This section asks which pressure gives Hf2SiC (R-3m) a lattice parameter c of 19.63 Å, within 0.01 Å. Each run is a PBE calculation in VASP. We can run calculations at 0, 2, 4 and 8 GPa, and at no other settings.

The search begins at 0 GPa, with a result of 19.92 Å. So far the value is too high. Since pressure usually shortens the lattice parameters, the next run moves to the side that this points to, with 2 GPa, and gives 19.84 Å. A straight line through the last two runs reaches the target at about 7.2 GPa. The nearest available setting is 8 GPa, which gives 19.63 Å. Since this lies within the tolerance, no further runs are needed.

For reference, every run described above is collected in the following table, in the order it was carried out.

\begin{tabular}{lr}
\hline
pressure (GPa) & c (Å) \\
\hline
0 & 19.92 \\
2 & 19.84 \\
8 & 19.63 \\
\hline
\end{tabular}